Screening crystals that contain tantalum for a chosen minimum direct gap

Among 12 crystals that contain tantalum, I want the one whose minimum direct gap comes to 1.9 eV within 0.1 eV. The minimum direct gap is calculated with r2SCAN in VASP, candidate by candidate. Earlier calculations give the following formation energy for the candidates:

| candidate | formation energy (eV/atom) |
|---|---|
| La2TaN3O (Immm) | -2.075 |
| Ca2ScTaO6 (Fm-3m) | -3.393 |
| NaLiTa2O6 (Amm2) | -2.883 |
| Rb3TaO8 (I-42m) | -1.597 |
| CaTa2O6 (P-31m) | -3.268 |
| K6TaNbSe8 (R3) | -1.327 |
| CaLi2Ta2O7 (I4/mmm) | -3.053 |
| NaTaO3 (cubic perovskite) | -2.904 |
| TaRuP (half-Heusler) | -0.607 |
| LiTaO3 (P4/mbm) | -2.871 |
| LiTaSe3 (R3c) | -0.932 |
| TaCu3Se2S2 (Cmm2) | -0.672 |

I go by a trend from earlier results for crystals that contain tantalum: the ones with a higher formation energy mostly have a smaller minimum direct gap.

Run 1 is TaCu3Se2S2, giving 2.3 eV.

Too high. I switch to a higher formation energy, choosing TaRuP at -0.607 eV/atom: 1.9 eV.

The search ends with TaRuP at 1.9 eV, in two runs.